## Selection of a crystal by minimum optical phonon frequency from crystals of space group Pm

The target was a minimum optical phonon frequency of 31 cm⁻¹, within 4 cm⁻¹, among 11 crystals of space group Pm. Calculations used PET-OMat-S in UPET, one candidate at a time. The table below records the bulk modulus of each candidate, taken from earlier calculations.

| candidate | bulk modulus (GPa) |
|---|---|
| Ti2V2Si3Ge | 149.0 |
| MnFe9PdPt | 149.6 |
| Zr3HfSi4 | 140.7 |
| TaW5N6 | 358.4 |
| Pd4Si3Ge | 136.6 |
| Ga4Sb2AsP | 52.6 |
| Ti4GeSn2C | 8.0 |
| Mn3PtIrMo3 | 239.2 |
| Ta2NbCN2 | 284.0 |
| YInN2 | 150.1 |
| TiSiC2 | 175.6 |

Among crystals of space group Pm, a higher bulk modulus had mostly gone with a higher minimum optical phonon frequency in earlier results. The search used this as a guide, within crystals of space group Pm only.

First, MnFe9PdPt was calculated. Its minimum optical phonon frequency came out as 75 cm⁻¹. Since the value exceeded the target, Ga4Sb2AsP was chosen for its lower bulk modulus of 52.6 GPa. Its result was 31 cm⁻¹. This crystal met the target, so the search stopped here.